Which of 15 films that contain gallium has an ionisation energy of 4.90 eV, within 0.03 eV? To find out, we calculate the ionisation energy with r2SCAN in GPAW for one candidate after another. We already have the mean nearest-neighbour distance of every candidate from earlier calculations. These values are:

| candidate | crystal structure | film | mean nearest-neighbour distance (Å) |
|---|---|---|---|
| GaP(110) | zinc blende | 9.7 Å | 2.351 |
| LiGaSe2(110) | I-42d | 8.3 Å | 2.394 |
| AlGa4As5(100) | Imm2 | 8.1 Å | 2.438 |
| GaInAs2(11-20) | R3m | 4.2 Å | 2.454 |
| Ga2InAs3(010) | Imm2 | 6.2 Å | 2.482 |
| AlGa2As3(010) | Imm2 | 18.1 Å | 2.446 |
| Al2GaAs3(100) | Imm2 | 12.1 Å | 2.441 |
| GaB2As3(100) | Imm2 | 3.6 Å | 2.063 |
| AlGa2SbAs2(100) | I-4m2 | 4.1 Å | 2.434 |
| GaIn2Sb2As(11-20) | P3m1 | 6.6 Å | 2.644 |
| AlGa2Sb2As(11-20) | P3m1 | 8.5 Å | 2.543 |
| GaAs(110) | zinc blende | 8.0 Å | 2.439 |
| AlGaSbAs(11-20) | P3m1 | 4.2 Å | 2.449 |
| Ga3AlAs4(11-20) | P3m1 | 6.0 Å | 2.435 |
| GaAlAs2(11-20) | P3m1 | 4.0 Å | 2.393 |

For films that contain gallium, earlier results suggest that a larger mean nearest-neighbour distance usually comes with a lower ionisation energy, and the search follows this.

We start with GaP(110). Its ionisation energy is 5.61 eV. Since the result exceeds the target, the next choice is AlGa2Sb2As(11-20), whose mean nearest-neighbour distance of 2.543 Å is larger. It yields 5.04 eV. A linear estimate from the last two results points to a mean nearest-neighbour distance of about 2.590 Å. The closest candidate left is GaIn2Sb2As(11-20), at 2.644 Å. It gives 4.92 eV. This crystal is the one the search was for. It took three runs to find it.